**Search among crystals of space group P4/mmm that contain iodine for a target density**

We set out to find which of 11 crystals of space group P4/mmm that contain iodine has a density of 7.966 g/cm³, within 0.200 g/cm³, calculating the density with PBE in VASP for one candidate at a time. The table below gives the mean atomic mass of each candidate, which was known before the search began.

```
candidate  mean atomic mass (u)
HoSiI4                      117
Si2I                         61
Mg2I                         59
PrW2I2                      152
I                           127
BeI2                         88
Cd2TeI2                     121
Ta2SiI2                     129
KNbI2                        96
SrCaI2                       95
CaYI4                       106
```

Since earlier work on crystals of space group P4/mmm that contain iodine found that a higher mean atomic mass usually accompanies a higher density, the candidates were chosen with this in mind.

Our starting point was CaYI4, for which the calculation gave 4.675 g/cm³. The result was too low. We therefore chose a candidate with a higher mean atomic mass, PrW2I2 with 152 u, and obtained 9.576 g/cm³. From a linear estimate based on the last two results we expected the target near a mean atomic mass of 137 u, so we took Ta2SiI2, the closest remaining candidate at 129 u, and obtained 8.062 g/cm³. The search therefore stopped with this crystal as the one being looked for.